This section searches 8 films that contain antimony for an electron affinity of 3.89 eV, within 0.03 eV. Calculations are done individually with VASP 6.6.1, using LAK. All calculations used geometries relaxed beforehand with PBEsol. Values of band gap for each candidate, from earlier calculations, are listed below.

| candidate | crystal structure | film | band gap (eV) |
|---|---|---|---|
| Ga3SbAs2(11-20) | P3m1 | 8.3 Å | 1.187 |
| Al6SbAs2P3(100) | C2 | 18.0 Å | 1.343 |
| BiSbTe2Se(010) | Cm | 6.4 Å | 0.295 |
| Ga5Sb2As2P(11-20) | R3m | 6.2 Å | 0.468 |
| In5SbAs4(11-20) | R3m | 8.7 Å | 1.254 |
| GaIn4SbAs4(11-20) | R3m | 6.5 Å | 0.634 |
| Al5Sb3As2(11-20) | – | 11 Å, As at the surface | 1.707 |
| Al3Sb2P(100) | Imm2 | 4.2 Å | 1.988 |

Among films that contain antimony, a larger band gap has mostly been found together with a smaller electron affinity in earlier results. This trend is used to select candidates.

Starting with GaIn4SbAs4(11-20), the result is 4.41 eV. Too high. Moving to a larger band gap, the next run is Al6SbAs2P3(100) (band gap 1.343 eV), with a result of 4.23 eV. Since the value is above the target, Al3Sb2P(100) is chosen next for its larger band gap of 1.988 eV. It yields 3.59 eV. Fitting a straight line to the last two points, the target corresponds to a band gap near 1.686 eV. Al5Sb3As2(11-20), at 1.707 eV, is the nearest candidate left and yields 3.75 eV. The four runs completed do not yield the wanted crystal. Taken together with the search rule, they bound its band gap between 1.343 eV and 1.707 eV. None of the candidates not yet computed has a band gap in that interval, so the search stops here. The closest result was Al5Sb3As2(11-20)'s, at 3.75 eV.